The aim was to find the biaxial strain in the (001) plane at which the volume per atom of PbO2 (Pa-3) reached 13.39 Å³, within 0.01 Å³. This was determined by calculations with WC in SIESTA. Calculations could be carried out only at -1, -0.5, 0, +0.5 and +1 %.

Starting at 0 %, the calculation returned 13.46 Å³. The value so far was too high. Since stretching a crystal usually gives it more volume, the next run used -0.5 %, which gave 13.40 Å³. This was within the tolerance, and the search ended.